## Tuning the volume per atom of ScAl3N4 (P-43m) through the strain along [110] under uniaxial stress

At which strain along [110] under uniaxial stress does the volume per atom of ScAl3N4 (P-43m) reach 11.209 Å³, within 0.008 Å³? Calculations with PET-MAD-S 1.6+D3(BJ) in UPET should answer this. The available settings are -1.6, -0.8, 0, +0.8 and +1.6 %, and no others.

The first run, at 0 %, gives 11.293 Å³. So far the result is too high. We know that stretching a crystal usually gives it more volume. That points to -0.8 %, which gives 11.250 Å³.

The last two runs, joined by a straight line, point to about -1.56 %. So the next run is at -1.6 %, the nearest setting available, and it gives 11.206 Å³. Close enough to the target of 11.209 Å³. The search ends after three runs.